# Search among crystals that contain arsenic for a given effective hole mass

Task: among 11 crystals that contain arsenic, find one with an effective hole mass of 0.29 mₑ, within 0.04 mₑ. Method: PBEsol. Program: VASP 6.6.1. One candidate per run. Known values of minimum direct gap from earlier calculations are given in the table for each candidate.

\begin{tabular}{lrr}
\hline
candidate & structure & minimum direct gap (eV) \\
\hline
AlInAs2 & F-43m & 0.595 \\
AlInAsN3 & P2\_1 & 1.388 \\
Li3As & P6\_3/mmc & 1.804 \\
Al2Ga3AsP4 & Cm & 1.748 \\
Ga8As5P3 & P2 & 0.920 \\
Ag3AsO3 & R3c & 2.156 \\
CaInAsO & P6\_3mc & 0.752 \\
ScNiAs & half-Heusler & 1.287 \\
Ga5InAs2P4 & Cm & 0.766 \\
Al2InAs3 & C222 & 1.049 \\
Sb2As2Te3S3 & Cm & 0.465 \\
\hline
\end{tabular}

Earlier data on crystals that contain arsenic: minimum direct gap and effective hole mass mostly rise together. So a larger minimum direct gap points to a larger effective hole mass. This guides the selection. Ga5InAs2P4 is calculated first. The effective hole mass is 0.16 mₑ. Too low. So the next candidate has a larger minimum direct gap. This is Ga8As5P3, at 0.920 eV. Result: 0.13 mₑ. The result for Ga8As5P3 moved away from the target. This goes against the rule of thumb. So the minimum direct gap is not all that counts. The search goes on. Since the value is too low, the search moves to a larger minimum direct gap. The choice is Al2InAs3 (1.049 eV), which gives 0.17 mₑ. A straight line through the last two results puts the target at a minimum direct gap of about 1.436 eV. Of the candidates left, AlInAsN3 comes nearest with 1.388 eV, and it gives 1.63 mₑ. Above the target. Next candidate: ScNiAs, with a smaller minimum direct gap of 1.287 eV. Result: 0.31 mₑ. This is the crystal we were looking for. No further candidate is needed.